### Targeting a given elastic constant C44 within crystals that contain lanthanum

Which of 15 crystals that contain lanthanum has an elastic constant C44 of 29.93 GPa within 2.00 GPa? To answer this, the elastic constant C44 was calculated candidate by candidate using MACE-MPA-0 in MACE.

The table below lists the mean nearest-neighbour distance of each candidate as known from earlier calculations.

| candidate | structure | mean nearest-neighbour distance (Å) |
|---|---|---|
| La3Pb | Cu3Au type | 3.5889 |
| La4Zr3O12 | R-3 | 2.1687 |
| LaPbB12 | P4/mmm | 1.8898 |
| LaCeCu2Sn2 | P-3m1 | 2.8707 |
| LaZn | CsCl type | 3.2592 |
| LaYTi2O6 | Fm-3m | 2.1268 |
| LaYO3 | P3m1 | 2.3431 |
| LaZnPd2 | P6_3/mmc | 2.7815 |
| LaGdSO2 | P3m1 | 2.4703 |
| LaGa2BiO6 | P-3m1 | 2.0339 |
| Ba2LaTi3O8 | P4/mmm | 2.1606 |
| La2Cu2Ag | P4/mbm | 2.8363 |
| La2GaInO6 | R3 | 2.1347 |
| La2CrNiO6 | Fm-3m | 2.0872 |
| La2ScInO6 | R3 | 2.1757 |

Within crystals that contain lanthanum, earlier results link a larger mean nearest-neighbour distance to a lower elastic constant C44 in most cases. The candidates were chosen on this basis.

For LaGa2BiO6, the first candidate, the calculated elastic constant C44 is 88.72 GPa. The value lies above the target. La3Pb, whose mean nearest-neighbour distance is larger at 3.5889 Å, was calculated next and gives 30.45 GPa. This crystal is the one sought, and the search ends after two runs.